We search 12 crystals of space group Ibam for a formation energy of -2.439 eV/atom, within 0.090 eV/atom, running PBE+U in VASP for one candidate at a time. The mean atomic mass of each candidate is already known and listed below:

<table>
<tr><th>candidate</th><th>mean atomic mass (u)</th></tr>
<tr><td>Cs2FeCu3O4</td><td>57.63</td></tr>
<tr><td>EuIn6Ni7</td><td>89.41</td></tr>
<tr><td>Zr2VF11</td><td>31.60</td></tr>
<tr><td>Gd2Co3Si5</td><td>63.17</td></tr>
<tr><td>Eu2Ru3Si3Ge2</td><td>83.66</td></tr>
<tr><td>Rb2Li3MnO4</td><td>31.07</td></tr>
<tr><td>Cs2FeAg3O4</td><td>70.93</td></tr>
<tr><td>Gd2CoC4</td><td>60.21</td></tr>
<tr><td>Gd2OsC4</td><td>78.97</td></tr>
<tr><td>Rb2Na3CrO4</td><td>35.59</td></tr>
<tr><td>MnB3O6</td><td>18.34</td></tr>
<tr><td>K2FeAg3O4</td><td>52.16</td></tr>
</table>

Earlier results for crystals of space group Ibam point to a trend. A higher mean atomic mass mostly comes with a higher formation energy, so we pick candidates accordingly. First up is Cs2FeAg3O4, which gives -0.935 eV/atom. That result is too high, so a crystal with a lower mean atomic mass comes next: Rb2Na3CrO4, whose mean atomic mass is 35.59 u. It gives -1.595 eV/atom. The last value is too high. A lower mean atomic mass points to MnB3O6, at 18.34 u, which gives -2.454 eV/atom. The value is within the tolerance, so the search ends with this crystal after three runs.